## Volume per atom across crystals of four elements

This entry looks for a volume per atom of 30.394 Å³, to within 0.800 Å³, among 10 crystals of four elements, calculating one candidate at a time with rVV10 in the unnamed code. Known mean atomic mass for all candidates:

<table>
<tr><th>candidate</th><th>mean atomic mass (u)</th></tr>
<tr><td>MgGe2SnO5 (P3m1)</td><td>40.92</td></tr>
<tr><td>GaGe2SbTe5 (P3m1)</td><td>108.30</td></tr>
<tr><td>Bi4Sb2Te8S (C2/m)</td><td>142.15</td></tr>
<tr><td>Pb4Te2SeS (Pm)</td><td>149.38</td></tr>
<tr><td>FeNiH4O4 (P2/m)</td><td>18.26</td></tr>
<tr><td>ScInTe2Se (R3m)</td><td>98.79</td></tr>
<tr><td>AlBSeC (P3m1)</td><td>32.19</td></tr>
<tr><td>AgCNO (Cmcm)</td><td>37.47</td></tr>
<tr><td>VCrP2Se8 (C2)</td><td>66.39</td></tr>
<tr><td>Cr3InCl4O4 (Pmm2)</td><td>39.72</td></tr>
</table>

Among crystals of four elements, a higher mean atomic mass has mostly gone with a larger volume per atom in earlier results, so the choice is made with that in mind.

1. The search starts with AlBSeC, whose volume per atom comes out at 12.778 Å³.
2. Below target, so the next pick is Bi4Sb2Te8S, whose mean atomic mass, 142.15 u, is higher. Result: 34.405 Å³.
3. The linear estimate from the last two results is a mean atomic mass of about 121.76 u. Of the crystals left, GaGe2SbTe5, at 108.30 u, is nearest, and it gives 29.971 Å³.

Close enough to 30.394 Å³. This crystal is the one, found after three runs.